Finding a match for a given volume per atom in crystals with the rock-salt structure

There are 10 crystals with the rock-salt structure. We need one with a volume per atom of 10.08 Å³ within 0.50 Å³. Each candidate is run separately with PBE in the unnamed plane-wave code.

For every candidate, the mean atomic mass is known in advance. It is given below.

<table>
<tr><th>candidate</th><th>mean atomic mass (u)</th></tr>
<tr><td>CoO</td><td>37.5</td></tr>
<tr><td>SbP</td><td>76.4</td></tr>
<tr><td>CsSe</td><td>105.9</td></tr>
<tr><td>CdSe</td><td>95.7</td></tr>
<tr><td>CeC</td><td>76.1</td></tr>
<tr><td>NbC</td><td>52.5</td></tr>
<tr><td>AsP</td><td>52.9</td></tr>
<tr><td>BiP</td><td>120.0</td></tr>
<tr><td>AlNi</td><td>42.8</td></tr>
<tr><td>PtAs</td><td>135.0</td></tr>
</table>

Earlier results on crystals with the rock-salt structure are used here. In that group, the volume per atom is mostly larger where the mean atomic mass is higher.

PtAs is calculated first and gives 17.95 Å³.

Too high. We choose CsSe, with a lower mean atomic mass of 105.9 u. It gives 49.59 Å³.

The result for CsSe moved away from the target, against the rule of thumb. The mean atomic mass does not decide alone. The search continues. Since the value is too high, CoO is taken next for its lower mean atomic mass of 37.5 u. The result is 9.74 Å³.

That matches the target of 10.08 Å³. This is the crystal sought.